**Matching a target formation energy within a set of crystals that contain molybdenum**

To find a crystal with a formation energy of −1.0888 eV/atom (tolerance 0.0200 eV/atom) among 14 crystals that contain molybdenum, we calculated candidates individually with PET-OMAD-S in UPET 0.3.1. Values of the volume per atom from earlier calculations are available for all candidates and are collected in the table below.

```
candidate,volume per atom (Å³)
NbVMo2 (P2/m),15.233
IrMo (P-3m1),14.744
Nb2MoN3 (P-6m2),10.395
W3Mo (Fm-3m),15.613
TiPtMo6 (Pm-3),15.377
NbMo3N4 (Cmmm),10.016
Al2Ru3Mo3 (R32),14.306
TiAlWMo (F-43m),15.278
HfTi2MoSi4 (Pmmm),14.940
Ru6WMo (P-6m2),13.812
TaMo (P4/nmm),16.400
W3Mo (R-3m),15.620
MoB4 (Immm),8.418
VMo3C2 (Pc),11.809
```

The choice of the next candidate was based on earlier results for crystals that contain molybdenum, in which a larger volume per atom mostly accompanies a higher formation energy.

For HfTi2MoSi4, the first candidate, the calculated formation energy is −0.4613 eV/atom.

With the value above the target, we turned to Nb2MoN3, whose volume per atom is smaller at 10.395 Å³, giving −1.0760 eV/atom.

Accordingly, this is the crystal being sought, found after two runs.